Which pressure gives Sn2Te6C (C222) a lattice parameter a of 6.812 Å, to within 0.030 Å? r2SCAN runs in the unnamed code settle this. Only the settings 0, 1, 2 and 3 GPa are available for runs.

The first run, at 0 GPa, gives 7.059 Å. So far the value is too high, and pressure usually shortens the lattice parameters. Hence the next run uses 2 GPa. Result: 6.635 Å. Drawing a straight line through the last two results puts the target near 1.2 GPa. The run at 1 GPa, the nearest setting, gives 6.825 Å. The result is close enough to 6.812 Å, and the search is complete after three runs.